# The lattice parameter a of BaO2 (I4/mmm) versus the share of Ba replaced by Sr, and where it meets the target

To find the share of Ba replaced by Sr at which the lattice parameter a of BaO2 (I4/mmm) comes to 3.589 Å (within 0.010 Å), I ran PBEsol calculations in Quantum ESPRESSO 7.5. As for the grid, it covers 0, 25, 50, 75 and 100 % and nothing in between, since no other settings could be run.

Starting at 0 %, the result is 3.790 Å. With the first run at the end of the range already too high, the search could only move one way. Running 50 % gave 3.672 Å. The last two results, joined by a straight line, hit the target at roughly 85 %. So next is 75 %, giving 3.592 Å. With that, the target is met within tolerance and no further runs are needed.

If you want to check the numbers, every run is in the table below, in the order of the steps above.

| share replaced (%) | a (Å) |
|---|---|
| 0 | 3.790 |
| 50 | 3.672 |
| 75 | 3.592 |